I want the biaxial strain in the (0001) plane at which the Fermi velocity of ZrMoN2 (P-6m2) reaches 2.49 ×10⁵ m/s, within 0.01 ×10⁵ m/s. I calculate it with PBEsol in VASP 6.6.1. My choice is limited to 0, +0.5, +1 and +1.5 %.

First run, at 0 %: 2.56 ×10⁵ m/s. I started at one end of the available settings and the value was too high. Every remaining setting lies on one side. With +0.5 % the value is 2.48 ×10⁵ m/s. This is close enough to 2.49 ×10⁵ m/s. The search ends after two runs. If interpolated between runs, 2.49 ×10⁵ m/s falls at about +0.437 %.